## Matching a wanted minimum direct gap within a set of crystals that contain mercury

The question is which of 11 crystals that contain mercury has a minimum direct gap of 1.56 eV, within 0.07 eV. We calculate the minimum direct gap one candidate at a time, with r2SCAN+rVV10 in VASP. For the structures themselves we relied on a previous relaxation with PBE.

The following table shows the mean atomic mass, which is known for every candidate.

```json
[
  {"candidate": "K2Hg3Ge2S8 (C2)", "mean atomic mass (u)": 72.1},
  {"candidate": "Ga2HgTe4 (I-4)", "mean atomic mass (u)": 121.5},
  {"candidate": "Cd2HgTe3 (C222)", "mean atomic mass (u)": 134.7},
  {"candidate": "HgPbS2 (R-3m)", "mean atomic mass (u)": 118.0},
  {"candidate": "Ba3Mg2HgB3O9F3 (R3)", "mean atomic mass (u)": 42.6},
  {"candidate": "Hg2Pb2Se3S (Pm)", "mean atomic mass (u)": 135.6},
  {"candidate": "ZnHgS2 (R3m)", "mean atomic mass (u)": 82.5},
  {"candidate": "CdHgPCl (Pmm2)", "mean atomic mass (u)": 94.9},
  {"candidate": "InHgAsS3 (Cc)", "mean atomic mass (u)": 81.1},
  {"candidate": "Zn2HgTe3 (Imm2)", "mean atomic mass (u)": 119.0},
  {"candidate": "MgHgTe2 (P6_3mc)", "mean atomic mass (u)": 120.0}
]
```

Earlier results for crystals that contain mercury show that those with a higher mean atomic mass mostly have a smaller minimum direct gap, and this guides the choice.

The first candidate is ZnHgS2, and its minimum direct gap comes out as 0.50 eV.

The value falls short, so we go to Ba3Mg2HgB3O9F3, whose mean atomic mass of 42.6 u is lower. We obtain 3.17 eV.

Treating the last two results as lying on a straight line, we expect the target near a mean atomic mass of 66.7 u. We take K2Hg3Ge2S8, whose mean atomic mass of 72.1 u is closest, and get 2.36 eV.

Since the value is too high, we pick a candidate with a higher mean atomic mass. That is InHgAsS3, at 81.1 u, which yields 1.09 eV.

The search closes here without finding the crystal. From what we have computed, and from the rule that steered us, its mean atomic mass ought to lie between 72.1 u and 81.1 u. There is, however, no remaining candidate in that range. Of everything tried, InHgAsS3 came closest, with 1.09 eV.